Target: a strain normal to the plane of 0.7 % for BiSBr (Pnma), within 0.1 %. The biaxial strain in the (010) plane is varied. Runs use PBE+D3(BJ) in GPAW 26.7.0. Runs are available only at -2, -1, +1 and +2 %.

The first run is at +2 %. It gives −1.0 %. The value is too low, and a crystal that is stretched in a plane usually gets thinner across it. So +1 % comes next. It gives −0.5 %. By a straight line through the last two results, the target lies near −1.4 %. So the next run is at −1 %. It gives 0.7 %. This meets the target of 0.7 %. No further runs.